Task: find the isotropic strain at which the volume per atom of PtSe2 (CdI2 type) reaches 20.32 Å³, within 0.08 Å³. Each run calculates the volume per atom with r2SCAN+rVV10 in the unnamed plane-wave code. Each run must use one of the following settings: -1.47, -1.03, 0 and +1.21 %.

The first run, at 0 %, gives 20.97 Å³. So far the value is too high. Given that a stretched lattice has more volume per atom, -1.03 % is run next and produces 20.33 Å³. The result lies within the tolerance of the target, and the search stops after two runs.